**Finding the thickness of a film with (110) faces that gives Ti2AlGa (Pmmm) the wanted density of states near the Fermi level**

We seek the thickness of a film with (110) faces at which Ti2AlGa (Pmmm) attains a density of states near the Fermi level of 1.63 states/eV per atom to within 0.03 states/eV per atom, determining it through PBE calculations in the unnamed code. Only the settings 4.6, 6.9, 9.3 and 11.6 Å are accessible to the calculations, which restricts the comparison to these points.

Starting at 9.3 Å, one obtains 1.13 states/eV per atom.

Being too low, the value calls for a second run to find the direction, and at 11.6 Å this yields 1.10 states/eV per atom.

The last step went the wrong way, so the next run is made on the other side, at 6.9 Å, giving 1.17 states/eV per atom.

The previous step fell short, though in the correct direction, and a run at 4.6 Å beyond it gives 1.64 states/eV per atom.

This lies within the tolerance, and the search ended there.